**Finding a target effective hole mass among crystals of space group I4mm**

We looked for a crystal among 12 crystals of space group I4mm whose effective hole mass is 0.46 mₑ, within 0.05 mₑ, calculating one candidate at a time using PBEsol in VASP 6.6.1. Below, each candidate is listed with its band gap as found in earlier calculations.

| candidate | band gap (eV) |
|---|---|
| LuScInN3 | 0.351 |
| Rb2Tl2BrCl5 | 0.714 |
| KNaMnF4 | 1.599 |
| Sr3ZrHfO7 | 3.271 |
| ZrTiSn2O6 | 1.423 |
| Sr3ScNbO7 | 0.438 |
| BaSr3Sb2O | 0.675 |
| BaTiPbO4 | 1.564 |
| Zr2TiSnPb4O12 | 2.316 |
| HfSnPb3O7 | 2.039 |
| Ti2SnPbO6 | 1.058 |
| Ba4BiPO | 0.467 |

Earlier data on crystals of space group I4mm point the way here. Those with a larger band gap mostly show a larger effective hole mass. First in line is HfSnPb3O7. Its effective hole mass is 0.79 mₑ. Too high, so we looked for a smaller band gap. The choice is ZrTiSn2O6, whose band gap is 1.423 eV, and the result is 0.47 mₑ. The search is finished: this is the crystal that was sought, found after two runs.